**Finding the pressure that gives NbAlO4 (P-4m2) a wanted lattice parameter a**

We want the lattice parameter a of NbAlO4 (P-4m2) to be 3.4112 Å, within 0.0040 Å, and vary the pressure to get there. The calculations use vdW-DF in SIESTA. Possible runs are restricted to the settings 0, 5, 10 and 20 GPa.

The first run, at 0 GPa, gives 3.4342 Å. The value so far is too high. Since pressure usually shortens the lattice parameters, the next setting should lie on the side that corrects this, so the next run uses 5 GPa. It gives 3.4119 Å. That is close enough to the target 3.4112 Å, and the search ends after two runs.